Matching a target effective electron mass within crystals of space group C2

Which of 11 crystals of space group C2 reaches an effective electron mass of 2.13 mₑ, within 0.05 mₑ? r2SCAN calculations in VASP 6.6.1 test one candidate at a time.

From earlier calculations, the candidates have the following band gaps:

```
candidate,band gap (eV)
Zn4Si3SnP8,1.6
LuScSi2O7,5.3
MgZn5Al4N8,1.7
Sn2SeS3,2.1
B3AsO6,5.1
AlIn3Sb2P2,0.4
Rb2NaTi2AgO6,2.8
GaIn3Cd2S8,1.4
Al2Ag2SO3,1.3
AlGa3In2Sb2As4,0.3
Cs2AlGaS4,3.8
```

For crystals of space group C2, earlier results suggest that the effective electron mass is mostly larger where the band gap is larger, so the choice follows the band gap.

1. The search starts with MgZn5Al4N8, which gives 0.29 mₑ.
2. Since the result falls short of the target, the next candidate is chosen with a larger band gap. This is LuScSi2O7, with a band gap of 5.3 eV, and its calculation yields 2.13 mₑ.

The result meets the target of 2.13 mₑ, which ends the search with this crystal.